The goal is a volume per atom of 13.680 Å³, to within 0.600 Å³, among 14 crystals that contain zinc. Candidates are calculated one after another with PBE in CP2K 2026.2. The mean atomic mass of each candidate is already known:

| candidate | structure | mean atomic mass (u) |
|---|---|---|
| BaCaZn2Ge2 | P-6m2 | 75.57 |
| Li2ZnAg4Pb | R-3m | 89.74 |
| Zn4TeSeS2 | Pm | 66.53 |
| CaZnGe2O6 | P4/mmm | 34.67 |
| MgZnCd2TeS3 | Pm | 67.29 |
| ScZn3 | P6_3/mmc | 60.27 |
| ScZn2CuS4 | I-42m | 45.94 |
| CaHf2ZnO6 | P4/mmm | 55.84 |
| ZnAlGa | P4mm | 54.03 |
| ZnSi2GeN4 | I-4 | 31.28 |
| Zn2Al3 | P-1 | 42.34 |
| CaZn3O4 | R3m | 37.53 |
| Zn4SeS3 | Cmmm | 54.58 |
| ZnSiAs2 | P3m1 | 60.83 |

In earlier results for crystals that contain zinc, mean atomic masses and volumes per atom mostly rise together: a higher mean atomic mass, a larger volume per atom. The selection follows this trend. We start with ZnAlGa and obtain 17.864 Å³. Above the target. Next is Zn2Al3, whose mean atomic mass is lower at 42.34 u, with a result of 16.213 Å³. The result is above the target. We move to a lower mean atomic mass and take CaZnGe2O6 (34.67 u), which gives 10.743 Å³. Linear estimate: mean atomic mass ≈ 38.79 u. Closest remaining candidate: CaZn3O4, at 37.53 u. Result: 13.761 Å³. This crystal matches the target value 13.680 Å³, so the search stops after four runs.